We determine, with LDA in Quantum ESPRESSO, the pressure at which ZnCd3S4 (P-43m) attains a volume per atom of 20.97 Å³ to within 0.08 Å³. The accessible settings are restricted to 0, 1.5, 3, 4.5 and 6 GPa.

At 0 GPa, the result is 22.51 Å³. Because pressure lowers the volume per atom, a value that is too high points to 1.5 GPa. It gives 22.05 Å³. From a straight line through the last two points, the target lies near 5.0 GPa. The run at 4.5 GPa, closest to it, yields 21.28 Å³. A straight line through the last two runs reaches the target at about 5.7 GPa. The nearest available setting, 6 GPa, gives 20.94 Å³. This is within tolerance of the target, and no further runs are needed.